## Biaxial strain in the (001) plane required for a given mean nearest-neighbour distance of Si2GeN4 (Cc)

Calculations with PBEsol in GPAW were used to establish at which biaxial strain in the (001) plane the mean nearest-neighbour distance of Si2GeN4 (Cc) comes to 1.744 Å, with a tolerance of 0.001 Å. Calculations are available only at -2, -1, 0, +1 and +2 %.

The first setting tested was 0 %, giving 1.759 Å. It is known that stretching a crystal usually moves its atoms apart. Because the current value is too high, -1 % was chosen next, and it yielded 1.751 Å. From a straight line through the last two points, the target is expected at approximately -1.9 %, so the nearest available setting, -2 %, was used next, giving 1.744 Å. This lies within the tolerance, and the search was completed.